The aim is to find the pressure at which the lattice thermal conductivity at 300 K of AlGaB2N4 (R3m) reaches 33.30 W/(m K), within 1.00 W/(m K). This is determined by calculations with r2SCAN in VASP 6.6.1. Runs can be performed at 0, 3, 6 and 9 GPa, and at no other setting.

Starting at 0 GPa, the calculation returns 20.72 W/(m K).

The first run used the extreme setting at one end of the available range, and its value was already too low. Only settings on one side of it could therefore raise the value, and the next run used 3 GPa, which gave 26.64 W/(m K).

The linear estimate from the last two runs is about 6.4 GPa. The run is made at 6 GPa, the nearest available setting, and gives 33.05 W/(m K).

With 33.05 W/(m K) at 6 GPa, the target of 33.30 W/(m K) is met. In total, three runs were made.